Calculations with LDA in SIESTA were used to determine the biaxial strain in the (100) plane at which the volume per atom of NiSi (Pnma) reaches 11.405 Å³, within 0.010 Å³. No settings other than -1.5, -1, -0.5 and 0 % were considered in the calculations.

The first run, at 0 %, gives 11.537 Å³. The next run used −1 %, which gave 11.405 Å³. This setting was chosen on the side indicated by physics, since stretching a crystal usually gives it more volume and the preceding value was too high. The deviation from the target is within the tolerance. The search was therefore closed.